Among 10 crystals of space group P4/mmm that contain gold, a crystal with a minimum optical phonon frequency of 50.2 cm⁻¹, within 2.0 cm⁻¹, is sought. Candidates are calculated one after another with PET-OMat-S, using UPET.

The following table gives, for each candidate, the volume per atom taken from earlier calculations.

| candidate | volume per atom (Å³) |
|---|---|
| InAu2Pd | 17.98 |
| Mn2NiAu | 14.25 |
| InAg2Au | 18.96 |
| Al3AuRu2 | 14.36 |
| CsRbAu2 | 39.28 |
| NaAuCl2 | 22.33 |
| Ga2Au | 19.18 |
| CsNaAu2 | 31.11 |
| CsKAu2 | 36.59 |
| BaGa4Au3 | 22.38 |

Earlier results show a trend for crystals of space group P4/mmm that contain gold: those with a larger volume per atom mostly have a lower minimum optical phonon frequency. Candidates are chosen with this in mind.

1. The first crystal taken up is BaGa4Au3, and its minimum optical phonon frequency is found to be 43.9 cm⁻¹.
2. Since the value falls short of the target, the next candidate should have a smaller volume per atom. The calculation for Ga2Au, whose volume per atom is 19.18 Å³, gives 50.8 cm⁻¹.

The result matches the target of 50.2 cm⁻¹ within the tolerance, so this crystal is the one sought, found after two runs.